Al3Ga2As5 (I-4m2): the biaxial strain in the (001) plane that gives a chosen band gap

The band gap of Al3Ga2As5 (I-4m2) is to be brought to 1.404 eV, within 0.010 eV, by choosing the biaxial strain in the (001) plane. The calculations use CP2K with revPBE+D3(BJ). Calculations can be done at -1.6, -0.8, 0, +0.8 and +1.6 % and at no other setting.

Starting at -0.8 %, the result is 1.367 eV. The result falls short of the target, and a single run gives no direction. A second run at 0 % yields 1.327 eV. By a linear estimate from the last two runs, the target lies at about -1.54 %. The next run is at -1.6 %, the nearest available setting, and gives 1.404 eV. With 1.404 eV at -1.6 %, the target of 1.404 eV is met after three runs.